In this example, the question is which of 12 crystals of the CsCl type has a density of 11.512 g/cm³, within 0.300 g/cm³. We calculate the density for one candidate at a time, using MS2 in GPAW 26.7.0. As a starting point, the known mean atomic mass of every candidate is listed in the table below.

```
candidate  mean atomic mass (u)
ScPt                     120.02
HfMo                     137.22
LiAu                     101.95
FeW                      119.84
HfRu                     139.78
YAs                       81.91
TiRu                      74.47
TaMo                     138.45
InSn                     116.76
LaMg                      81.61
ZrRu                      96.15
MnPd                      80.68
```

For crystals of the CsCl type, earlier results show a common pattern: when the mean atomic mass is higher, the density is mostly higher as well. Let's use that to pick candidates.

The first candidate is ZrRu, and its density comes out as 9.321 g/cm³.

Because the result is too low, we choose InSn, whose mean atomic mass of 116.76 u is higher. Its result is 7.608 g/cm³.

This time the rule of thumb did not hold: InSn took us further from the target. Clearly the mean atomic mass is not the only factor, so we go on. Because the result is too low, we choose HfRu, whose mean atomic mass of 139.78 u is higher. Its result is 13.988 g/cm³.

Next, we draw a straight line through the last two results. It meets the target near a mean atomic mass of 130.85 u, so we take HfMo, the closest remaining candidate at 137.22 u, and get 12.804 g/cm³.

Because the result is too high, we choose ScPt, whose mean atomic mass of 120.02 u is lower. Its result is 11.319 g/cm³.

Here ScPt reaches 11.319 g/cm³ and meets the target. In total, five runs were needed.